The aim was to find which of 10 crystals that contain zinc had a minimum direct gap of 0.870 eV, within 0.200 eV. The minimum direct gap was calculated with HSE06 in the unnamed plane-wave code, one candidate at a time. The crystal structures had been relaxed beforehand with r2SCAN.

For all candidates, the mean atomic mass had been known in advance:

| candidate | structure | mean atomic mass (u) |
|---|---|---|
| ZnHg2Te3 | Imm2 | 141.56 |
| ZnCdGe2P4 | I-4 | 55.87 |
| ZnTlF3 | cubic perovskite | 65.35 |
| Cu2ZnSnSe4 | I-42m | 78.38 |
| ZnAgF3 | cubic perovskite | 46.05 |
| ZnIn2F4 | I4/mmm | 53.00 |
| ZnSe | zinc blende | 72.18 |
| HfZn2SiO6 | R3 | 43.33 |
| ZnCu2GeS4 | I-4 | 49.17 |
| BaZn2As2 | I4/mmm | 83.59 |

For crystals that contain zinc, earlier results showed that the minimum direct gap was mostly smaller where the mean atomic mass was higher. The search made use of this. Calculation began with ZnIn2F4, whose minimum direct gap came out at 3.533 eV. The result exceeded the target, and BaZn2As2, whose mean atomic mass was 83.59 u, was chosen for its higher mean atomic mass. It gave 0.826 eV. BaZn2As2 gave 0.826 eV, which met the target of 0.870 eV, and the search ended after two runs.